Take Si11Ge (Cm). We change its biaxial strain in the (001) plane until the volume per atom is 20.119 Å³, within 0.030 Å³. The calculations are PBEsol, done in GPAW. The catch is that runs exist for -2.4, -1.6, -0.8 and 0 % and for nothing in between.

Start with 0 %. The value comes out at 20.319 Å³.

Right now we are too high. From physics, stretching a crystal usually gives it more volume. So the next run should use −0.8 %. That run gives 20.105 Å³. That result falls inside the tolerance. The search ends here, with two runs in total.